Using VASP with PBEsol, I determine at which strain along [0001] under uniaxial stress the basal-plane Drude plasma energy of WC (WC type) is 3.01 eV, to within 0.05 eV. The set of settings I can compute is fixed to -2.4, -1.2, 0, +1.2 and +2.4 %, and no other setting can be checked.

I begin with a run at 0 % and obtain 3.32 eV. This is too high. With only one run, I cannot tell which way to go, so I try -2.4 % next. It gives 3.79 eV. A straight line through the last two runs reaches the target at about +1.6 %. The nearest available setting is +1.2 %, which gives 3.03 eV. This is close enough to 3.01 eV, so no further run is needed.

All runs described so far are summarized below in the order in which I carried them out.

```
strain (%),basal-plane Drude plasma energy (eV)
0,3.32
-2.4,3.79
1.2,3.03
```